**The phonon-limited electron mobility at 300 K in the strained plane of GaAlN2 (R3m) as a function of biaxial strain in the (0001) plane**

For GaAlN2 (R3m), we seek the biaxial strain in the (0001) plane at which the phonon-limited electron mobility at 300 K in the strained plane equals 1362.9 cm²/(V s) within 20.0 cm²/(V s), using PBEsol calculations in Quantum ESPRESSO 7.5. The mobility also draws on other calculations: HSE06 bands from VASP, and GGA electron–phonon couplings from Quantum ESPRESSO. For reference, the available settings are -1.6, -0.8, 0, +0.8 and +1.6 %, and no others.

The first run, at 0 %, gives 1286.9 cm²/(V s).

With the value too low and only one point so far, we add a run at +0.8 %, which gives 1405.4 cm²/(V s).

Neither 0 % nor +0.8 % gives a result within the tolerance, although the target of 1362.9 cm²/(V s) lies between them and they are neighbours. The closer of the two is +0.8 %, at 1405.4 cm²/(V s). Linear interpolation puts the target at about +0.51 %.